The biaxial strain in the (001) plane that brings the volume per atom of Hf3WO8 (Pmmm) to 10.518 Å³ ± 0.020 Å³ is sought, using PBEsol in VASP 6.6.1. The available settings are limited to 0, +1, +2 and +3 %. No other values can be run.

The search begins at 0 %, with a result of 10.364 Å³. The current value is too low, and stretching a crystal usually gives it more volume. The search therefore moves to +2 %. The result there is 10.574 Å³. A straight line through the last two runs reaches the target near +1.5 %. The nearest available setting, +1 %, gives 10.472 Å³. Look at +1 % and +2 %. No other setting lies between them. The target of 10.518 Å³ falls between their results. But both results miss the tolerance. So the search ends with +1 % as the closest, at 10.472 Å³. Drawing a straight line between the two results gives about +1.5 %.